Exercise: at which pressure does the lattice parameter a of HgBr2 (Cmc2_1) reach 3.98 Å, within 0.01 Å? We answer this with calculations using SevenNet-l3i5+D3(BJ) in SevenNet. The runs can be done at 0, 1.5, 3 and 4.5 GPa. No other settings are possible.

The first run is at 0 GPa. It gives 4.49 Å.
We have a value that is too high. It is known that pressure usually shortens the lattice parameters. This points to 1.5 GPa as the next setting. That run gives 4.23 Å.
A linear estimate from the last two runs gives about 2.9 GPa. The nearest available setting is 3 GPa. There we get 3.98 Å.
This is within the tolerance, so the search ends.

The table below lists all runs described above, in the order in which they were made.

```
pressure (GPa),a (Å)
0,4.49
1.5,4.23
3,3.98
```